I looked for the biaxial strain in the (0001) plane that gives Rh2O3 (R-3c) a maximum zone-centre phonon frequency without LO shift of 635.04 cm⁻¹, allowing 1.00 cm⁻¹ either way. The calculations use r2SCAN in the unnamed code. The available runs cover -0.8, 0, +0.8 and +1.6 % and nothing in between.

I start at 0 % and get 626.86 cm⁻¹. The result lies below the target. I do not yet know which way to go, so I try +1.6 %, which gives 609.59 cm⁻¹. A straight line through the last two runs reaches the target at about -0.76 %. The nearest setting available is -0.8 %, which gives 634.90 cm⁻¹. That is within the tolerance, so I ended the search here after three runs.